# Which of the crystals of space group P6/mmm has the wanted density

Among 12 crystals of space group P6/mmm, we look for a density of 8.5 g/cm³, within 0.2 g/cm³. Calculations with PBEsol in SIESTA handle one candidate at a time.

The following table lists the known mean atomic mass of each candidate:

```json
[
  {"candidate": "LiCu5", "mean atomic mass (u)": 54.1},
  {"candidate": "YB2", "mean atomic mass (u)": 36.8},
  {"candidate": "ReMoO6", "mean atomic mass (u)": 47.3},
  {"candidate": "MnB2", "mean atomic mass (u)": 25.5},
  {"candidate": "RhPb", "mean atomic mass (u)": 155.1},
  {"candidate": "NbB2", "mean atomic mass (u)": 38.2},
  {"candidate": "BaPd5", "mean atomic mass (u)": 111.6},
  {"candidate": "Li3N", "mean atomic mass (u)": 8.7},
  {"candidate": "NiSn", "mean atomic mass (u)": 88.7},
  {"candidate": "LaRu3Si2", "mean atomic mass (u)": 83.0},
  {"candidate": "Zr", "mean atomic mass (u)": 91.2},
  {"candidate": "CaCd2", "mean atomic mass (u)": 88.3}
]
```

Earlier results for crystals of space group P6/mmm show a pattern. Those with a higher mean atomic mass mostly have a higher density. That helps steer the search.

First up is NbB2, with a result of 6.9 g/cm³.

This is below the target. A candidate with a higher mean atomic mass should help, and LiCu5 has one, at 54.1 u. Its result is 6.8 g/cm³.

The guide misleads here. The result for LiCu5 moved away from the target, showing that the mean atomic mass is not everything. We keep going. We are too low. A crystal with a higher mean atomic mass should help. LaRu3Si2 has 83.0 u and gives 8.4 g/cm³.

This crystal is the one the search was looking for.